Searching sheets that contain cadmium for a wanted ionisation energy

Among 9 sheets that contain cadmium, I'm looking for one whose ionisation energy comes to 8.5 eV, within 0.1 eV. Method: HSE06 in VASP, one candidate per run. The geometries used here were relaxed with PBEsol first.

We already have the band gap for all candidates from earlier calculations:

| candidate | band gap (eV) |
|---|---|
| ZnCdCl4 | 5.72 |
| CdPO3 | 3.25 |
| ZnCdF4 | 6.31 |
| CdNi2Br6 | 3.52 |
| CdHgCl4 | 4.13 |
| CdBr2 | 4.64 |
| CdH2O2 | 3.79 |
| CdPbBr4 | 4.02 |
| CdGeI4 | 2.81 |

Guide for the choice: in earlier results for sheets that contain cadmium, those with a larger band gap mostly also have a higher ionisation energy.

First candidate: CdNi2Br6. Its ionisation energy comes out at 7.4 eV. That's too low, so next is a crystal with a larger band gap: CdHgCl4, at 4.13 eV. It gives 8.5 eV. This crystal fits the target of 8.5 eV. The search ends here.